I searched for the pressure at which the mean nearest-neighbour distance of LaHfNO2 (Pmma) is 2.102 Å, give or take 0.002 Å, using PBEsol in VASP 6.6.1. Only 0, 3, 6, 9 and 12 GPa are available as settings for these runs.

First I tried 0 GPa and got 2.136 Å. With the current value too high, and given that pressure usually brings the atoms closer together, the sensible next step was 3 GPa. It produced 2.127 Å. Drawing a straight line through the last two results puts the target near 11.3 GPa, so I went to the closest setting, 12 GPa, and got 2.101 Å. Since that falls inside the tolerance, no further runs were needed. In total it took three runs.